**Solution: picking one of the oxygen vacancies in crystals that contain oxygen with a set defect formation energy**

Question: which of the 13 oxygen vacancies in crystals that contain oxygen reaches a defect formation energy of 2.5 eV, within 0.2 eV? It is answered by calculating one candidate at a time with r2SCAN+D3(BJ) in the unnamed code.

Earlier calculations give the following values of outward shift of the neighbours for the candidates.

\begin{tabular}{lrrr}
\hline
candidate & crystal structure & defect & mean outward shift of neighbours (Å) \\
\hline
Ca2PtO4 & Pbam & O vacancy (next to 4 Ca and 1 Pt), cell of 27 atoms & -0.012 \\
K3NbO8 & I-42m & O vacancy (5-fold site), cell of 23 atoms & -0.618 \\
Ba2LaTaO6 & R-3 & O vacancy, cell of 29 atoms & -0.006 \\
ZnCdC2O6 & R-3 & O vacancy, cell of 39 atoms & -0.112 \\
MgZnO2 & P3m1 & O vacancy (next to 1 Mg and 3 Zn), cell of 35 atoms & -0.138 \\
SnO & P4/nmm & O vacancy, +1.2\% biaxial strain in the (001) plane, cell of 31 atoms & -0.026 \\
Y2O3 & Ia-3 & O vacancy, cell of 39 atoms & 0.049 \\
LaGaSe2O & Pca2\_1 & O vacancy, cell of 39 atoms & 0.195 \\
La5YO9 & Cm & O vacancy (site 4 of 9), cell of 44 atoms & 0.082 \\
AlIn2Cu3O6 & C2/m & O vacancy (next to 2 Al, 1 Cu and 1 In), cell of 35 atoms & -0.064 \\
Mg2SiO4 & spinel & O vacancy, cell of 55 atoms & -0.098 \\
Cu2O & Pn-3m & O vacancy, cell of 23 atoms & -0.329 \\
MgSnO2 & Pm & O vacancy (site 4 of 6), cell of 23 atoms & 0.014 \\
\hline
\end{tabular}

Among oxygen vacancies in crystals that contain oxygen, a larger outward shift of the neighbours has mostly gone with a higher defect formation energy in earlier results, so the search uses this as a guide.

Candidate one, the O vacancy in Ba2LaTaO6, has a defect formation energy of 6.9 eV.

Since the value is too high, the search moves to a smaller outward shift of the neighbours. The choice is the O vacancy in Cu2O (-0.329 Å), which gives 2.4 eV.

The search therefore ends here, after two runs, with the crystal that reaches 2.5 eV.